### Setting share of P replaced by As so that GaP (zinc blende) has the wanted band gap

SCAN calculations in VASP are used to find the share of P replaced by As at which GaP (zinc blende) has a band gap of 1.0 eV, to within 0.1 eV. Only the settings 0, 50, 75 and 100 % are open for runs.

First run at 50 %: 1.4 eV.

This is too high, but one point gives no direction. Trying 100 %, which gives 0.7 eV.

A straight line through the last two runs reaches the target at about 79 %. Nearest available setting: 75 %, giving 1.0 eV.

This is within the tolerance, so the search ends.